### Choosing the pressure that gives CdTe (zinc blende) a wanted minimum direct gap

At which pressure does the minimum direct gap of CdTe (zinc blende) come to 0.70 eV, within 0.01 eV? This is answered with calculations in Elk, using AM05. The geometries come from an earlier relaxation with r2SCAN, a separate method. The only settings that can be computed are 0, 1, 2, 3 and 4 GPa.

We begin with a run at 0 GPa. This gives 0.63 eV.

The first run was made at a setting at one end of the range, and its value was too low, so only settings on one side remain. The next run therefore uses 2 GPa, which gives 0.76 eV.

By a linear estimate, the target lies at about 1.1 GPa. We take the nearest available setting, 1 GPa. The result is 0.70 eV.

This value is close enough to 0.70 eV. The search ends after three runs.